Question: at which strain along [001] under uniaxial stress does the volume per atom of ZrO2 (P4_2/nmc) reach 11.74 Å³, within 0.02 Å³? The answer is obtained from CHGNet 0.3.0 calculations in the chgnet package. Calculations are available only at -1, 0, +1 and +2 %.

The first run, at 0 %, gives 11.71 Å³. The result is too low. The next setting, +2 %, was taken on the side indicated by the fact that stretching a crystal usually gives it more volume. It gave 11.86 Å³. Since the results at 0 % and +2 % bracket the target, +1 % is tried next and gives 11.79 Å³. No available setting reaches 11.74 Å³ within the tolerance. The two results that enclose it come from the neighbouring settings 0 % and +1 %. 0 % is the closer one, with 11.71 Å³. Linear interpolation places the target at about +0.4 %.

The table below gives every run in chronological order.

```
strain (%)  volume per atom (Å³)
0                          11.71
2                          11.86
1                          11.79
```